Using r2SCAN in the unnamed code, I searched for the share of Zr replaced by Hf at which the calculated volume per atom of La2Zr2O7 (Fd-3m) equals 14.33 Å³ to within 0.01 Å³. Calculations can be carried out only at the following settings: 0, 25, 50, 75 and 100 %.

The first run, at 0 %, gave 14.37 Å³.

Starting from an extreme setting gave a value that was too high. With every remaining setting on one side, 25 % was tried next, and the result was 14.33 Å³. With this value inside the tolerance, I stopped the search after two runs in total.